I want the mean nearest-neighbour distance of CaCoAgAs2 (I-4m2) to come to 2.666 Å, within 0.001 Å, and I search for the biaxial strain in the (001) plane that achieves this with SevenNet-l3i5 calculations in SevenNet. Runs are available at -1.5, -1, -0.5 and 0 % and at no other setting.

At 0 %, the first result is 2.674 Å. The value so far is too high. Since stretching a crystal usually moves its atoms apart, I know which side to search on, and I try −0.5 % next. It gives 2.670 Å.

The linear estimate from the last two runs is about −1.00 %. I use −1 %, the nearest available setting, which gives 2.667 Å. With 2.667 Å at −1 %, I have reached 2.666 Å within the tolerance, after three runs.

I summarize the runs described so far in this table, keeping the order in which they were done.

```
strain (%)  mean nearest-neighbour distance (Å)
0                                         2.674
−0.5                                      2.670
−1                                        2.667
```